# Exercise: setting the formation energy of Si5GeN8 (Pm) by changing the share of Si replaced by Sn

We want to know at which share of Si replaced by Sn the formation energy of Si5GeN8 (Pm) comes to -0.5652 eV/atom, allowing 0.0600 eV/atom either way. PBE calculations in the unnamed plane-wave code will tell us. You can only run the calculation at the following settings: 0, 20, 60, 80 and 100 %.

The first run, at 60 %, gives -0.0840 eV/atom. We are above the target. To find out which direction helps, we run at 20 % as well, which gives -0.5638 eV/atom. That is close enough to the target of -0.5652 eV/atom, and we stop after two runs.